**MgGeO3 (Pnma): band gap against strain along [001] under uniaxial stress**

Calculations with PBEsol in VASP 6.6.1 are used to find a suitable strain along [001] under uniaxial stress for MgGeO3 (Pnma). The target is a band gap of 3.20 eV. The tolerance is 0.02 eV. Calculations are restricted to the settings -3, -1.5, 0, +1.5 and +3 %.

The starting setting is -3 %. The calculated value there is 3.28 eV. With -1.5 %, the second run gives 3.20 eV. It is chosen because the first run, made at the end of the range, gave a value that is too high. Only one side of the range was left to search. The result matches the target of 3.20 eV within the tolerance. No further runs are needed.